Goal: a lattice thermal conductivity at 300 K of 5.3 W/(m K), within 0.4 W/(m K). Candidates: 12 crystals with the rock-salt structure. Method: PBEsol in Quantum ESPRESSO 7.5, one candidate per run. The table below gives the Debye temperature for each candidate. The values come from earlier calculations.

```
candidate  elastic Debye temperature (K)
SrTe                               210.8
SrS                                336.5
CaS                                463.6
SrO                                440.1
NaF                                481.8
SrSe                               267.2
MgS                                574.1
BaTe                               175.8
NaCl                               313.4
CaSe                               336.3
CaTe                               251.2
BaS                                253.9
```

We choose by Debye temperature. For crystals with the rock-salt structure, a higher Debye temperature has mostly gone with a higher lattice thermal conductivity at 300 K.

We begin with MgS and get 18.4 W/(m K). That is too high. So a crystal with a lower Debye temperature is next: NaCl, with 313.4 K. It gives 5.3 W/(m K). The result meets 5.3 W/(m K). This is the crystal we sought, found after two runs.